Among 10 crystals that contain copper, I look for one whose density is 3.24 g/cm³ within 0.08 g/cm³. Each candidate gets its own optB88-vdW calculation in CP2K.

I start from the known mean atomic mass of the candidates, listed here.

```
candidate   structure  mean atomic mass (u)
YHfCu2Si4        P4mm                 63.35
NaCuF2         P4/mmm                 31.13
YTaCu2Si4        P4mm                 63.66
Li2CuP       P6_3/mmc                 27.10
CuSbS2            R3m                 62.36
Al2Cu          I4/mcm                 39.17
Ti2AlCu          Cmmm                 46.57
AlCuPt2F12        P-1                 44.29
Li2CuSb      P6_3/mmc                 49.80
InCuO2           R-3m                 52.59
```

In earlier results for crystals that contain copper, the density was mostly higher when the mean atomic mass was higher. This guides the search.

My first run is for InCuO2, and the result is 6.07 g/cm³. That is too high, so I take a crystal with a lower mean atomic mass next: Li2CuP, whose mean atomic mass is 27.10 u. It gives 3.28 g/cm³. The result lies within the tolerance, so this crystal is the one sought.